The density of states near the Fermi level is to be 0.62 states/eV per atom, within 0.02 states/eV per atom, for one of 13 crystals that contain gallium. Candidates are calculated singly with rSCAN, using GPAW. All structures were first relaxed using PBEsol. Known values of mean atomic mass for the candidates:

```
candidate          mean atomic mass (u)
ZrZn2Ga (P4/mmm)                  72.93
SrGa4 (I4/mmm)                    73.30
GaBSbN (P3m1)                     54.08
Al3Ga2 (Immm)                     44.08
GaBSbAs (P3m1)                    69.30
LaGaHg (P-6m2)                   136.41
Ga2Cu (P4/mmm)                    67.66
Al2Ga (C2/m)                      41.23
LaGaCd (P-6m2)                   107.01
ScNbGa2 (P4/mmm)                  69.33
HfGaCo (P-62m)                   102.38
TaGaNi2 (Heusler)                 92.01
AlGa (Cm)                         48.35
```

For crystals that contain gallium, earlier results show the density of states near the Fermi level is mostly higher where the mean atomic mass is higher. That points the way.

Candidate 1 is LaGaHg, with a density of states near the Fermi level of 0.70 states/eV per atom. Too high, so HfGaCo is tried next, with its lower mean atomic mass of 102.38 u. Result: 0.63 states/eV per atom. This is the crystal we were looking for, so the search ends here.